Finding the pressure at which CdS (wurtzite) has the desired minimum optical phonon frequency

To find the pressure at which CdS (wurtzite) has a minimum optical phonon frequency of 41.1 cm⁻¹ (within 0.5 cm⁻¹), I ran PBEsol calculations in Quantum ESPRESSO. We can run the calculations at 0, 1, 2 and 4 GPa and at no other setting.

I started at 2 GPa, which gives 36.9 cm⁻¹. Too low, and one result says nothing about the direction. The next run, at 0 GPa, gives 41.4 cm⁻¹. The value is acceptably close to 41.1 cm⁻¹, so no further runs are needed. The runs, interpolated, place exactly 41.1 cm⁻¹ at around 0.13 GPa.